Tuning the strain normal to the plane of Ni3Sn2S2 (R-3m) by biaxial strain in the (10-10) plane

The aim was to find the biaxial strain in the (10-10) plane at which Ni3Sn2S2 (R-3m) attained a strain normal to the plane of 0.450 % within 0.100 %. Calculations were performed with PBEsol in VASP. Only the settings -1, -0.5, +0.5 and +1 % were available for the calculations.

The first run, at +0.5 %, gave -0.479 %. It is known that a crystal that is stretched in a plane usually gets thinner across it. As the current value was too low, -1 % was tried next and yielded 1.020 %. A linear estimate based on the last two runs gave about -0.43 %, and the next calculation was made at the nearest setting, -0.5 %. It gave 0.503 %. The result was accordingly accepted as matching the target of 0.450 %, and the search was stopped.

The runs were performed in the sequence given in the following table.

| strain (%) | normal strain (%) |
|---|---|
| 0.5 | -0.479 |
| -1 | 1.020 |
| -0.5 | 0.503 |